To find which of 11 crystals that contain germanium reaches a minimum direct gap of 2.7 eV within 0.1 eV, calculations with HSE06@PBE in GPAW are made candidate by candidate. Before these calculations, the structures were relaxed with another method, PBE.

The table below lists the mean atomic mass, already known, for each candidate.

```
candidate    structure  mean atomic mass (u)
Ge3Sn3N8           P-6                  49.0
ZrSi2GeO8           Pm                  29.0
GeC3             P-4m2                  27.2
CsGeCl3            R3m                  62.4
Si2GeSn3O12         P1                  37.6
Hf3GeO8           Cmmm                  61.3
Si4GeSnO12          C2                  27.5
SrCaGe            Pnma                  66.8
Cs2GeSnI6         P4/m                 121.9
ZrGeO3            P4mm                  42.4
HfGe2N4             Pm                  54.3
```

For crystals that contain germanium, earlier results indicate that the minimum direct gap is mostly smaller where the mean atomic mass is higher. The search uses this as a guide.

The first candidate is ZrGeO3, and its minimum direct gap comes out as 3.6 eV. Since the result is too high, the next candidate has a higher mean atomic mass. This is Hf3GeO8, at 61.3 u, and it gives 4.1 eV. Against expectation, Hf3GeO8 led away from the target, so factors besides the mean atomic mass matter. The search continues nonetheless. With the result above the target, SrCaGe is chosen for its higher mean atomic mass of 66.8 u. It gives 0.9 eV. That is too low, so a crystal with a lower mean atomic mass comes next: CsGeCl3, whose mean atomic mass is 62.4 u. It gives 2.8 eV. Since this is within the tolerance of the target value, this crystal is the one that was looked for, found after four runs.